We search for the share of Te replaced by Se that brings the longitudinal speed of sound of NaSc2AgTe4 (P4/mmm) to 4.497 km/s within 0.050 km/s, using PET-MAD-S 1.6 in UPET 0.3.1. We can run calculations only at 25, 50, 75 and 100 %.

At 75 %, the first run yields 4.985 km/s. Too high. Since one point does not fix the direction, a second run at 25 % follows and yields 4.259 km/s. A straight line through the last two runs reaches the target at about 41 %. The nearest available setting is 50 %, which gives 4.482 km/s. That meets the target of 4.497 km/s within the tolerance, and the search stops.

The following table collects all runs from this study in the order they were carried out.

| share replaced (%) | longitudinal speed of sound (km/s) |
|---|---|
| 75 | 4.985 |
| 25 | 4.259 |
| 50 | 4.482 |